**A search over strain along [0001] under uniaxial stress for the wanted uniaxial stress of La2O3 (P-3m1)**

The goal is a uniaxial stress of 1.699 GPa for La2O3 (P-3m1), within 0.200 GPa. We look for the strain along [0001] under uniaxial stress that gives it. The runs use PBE in VASP. The catch is that runs exist for -2, -1, +1 and +2 % and for nothing in between.

The first run is at -1 %. It gives -0.903 GPa. The value came out too low. What we know is that more stretching needs more tensile stress. So +1 % is the sensible next step. It gives 0.915 GPa. The last two runs define a straight line. That line reaches the target around +1.9 %. So we go to +2 %, which gives 1.837 GPa. This meets the target 1.699 GPa within the tolerance. No more runs are needed.

Here are all the runs from above, in the order they were made.

\begin{tabular}{lr}
\hline
strain (\%) & uniaxial stress (GPa) \\
\hline
-1 & -0.903 \\
1 & 0.915 \\
2 & 1.837 \\
\hline
\end{tabular}